Adjusting biaxial strain in the (010) plane to reach a given in-plane stress in WMo3Te2S6 (Imm2)

This search finds the biaxial strain in the (010) plane for which WMo3Te2S6 (Imm2) reaches an in-plane stress of −7.7 GPa, with a tolerance of 0.7 GPa. Runs use rev-vdW-DF2 in Quantum ESPRESSO 7.5. Permitted settings for the runs are -3, -1.5, +1.5 and +3 %. Intermediate values are not available.

A first calculation at +3 % yields 6.2 GPa.

More stretching needs more tensile stress. As the value is too high, +1.5 % is the next setting to try. It gives 3.3 GPa.

A linear estimate from the last two runs puts the target at about −4.2 %. The run at −3 %, the closest setting, gives −7.6 GPa.

The target is met within the tolerance, which ends the search.